The volume per atom of ZnGa4CdO8 (F-43m) was to be brought to 10.103 Å³, within 0.080 Å³, by choice of the pressure. The runs used PBEsol in ABINIT 10.8.3. Only the settings 0, 5, 10 and 20 GPa were available for the runs.

The first run, at 20 GPa, gave 9.955 Å³. Because pressure lowers the volume per atom and the value so far was too low, the setting 10 GPa was tried next. It gave 10.375 Å³. The search ended without a match. The settings 10 GPa and 20 GPa are neighbours, and their results bracketed 10.103 Å³, yet both fell outside the tolerance. The nearest was 20 GPa, at 9.955 Å³. Linear interpolation between them placed the target at about 16.5 GPa.